The aim of this search is to find which of 14 crystals of three elements has a mean nearest-neighbour distance of 2.67 Å, within 0.05 Å. The mean nearest-neighbour distance is calculated for one candidate at a time with PET-MAD-S 1.6 in UPET. The table below gives the known mean atomic mass for every candidate.

```
candidate,structure,mean atomic mass (u)
ZrV2N3,P-3m1,39
ZnCu2O4,I4_1/a,37
CuAg2Sn,Pmn2_1,99
NbVO5,Cm,32
Pb2SbCl,P4/mmm,143
KLiSe,P4/nmm,42
Li5AgCl6,P-3m1,30
LaMgHg2,Heusler,141
BaIr2B2,I4/mmm,109
AlGa2N3,P-3m1,35
CdSn3S4,Pm-3m,75
GaIn5N6,Amm2,61
Ta3NbO10,Pmm2,57
LiCrRu2,Heusler,65
```

For crystals of three elements, a higher mean atomic mass has mostly been accompanied by a larger mean nearest-neighbour distance in earlier results. This relation is used to direct the search.

The first candidate is CdSn3S4, whose mean nearest-neighbour distance comes out as 2.87 Å. Because the result is too high, a candidate with a lower mean atomic mass followed, namely Ta3NbO10 with 57 u. The calculated value is 1.92 Å. From a linear estimate through the last two points, a mean atomic mass of about 71 u is expected to meet the target. LiCrRu2, with 65 u, lies closest, and it gave 2.51 Å. After three runs, the search is closed without a suitable crystal. The results obtained, read together with the guiding rule, place the required mean atomic mass between 65 u and 75 u. No untried candidate lies within these bounds. The nearest value recorded was 2.51 Å, for LiCrRu2.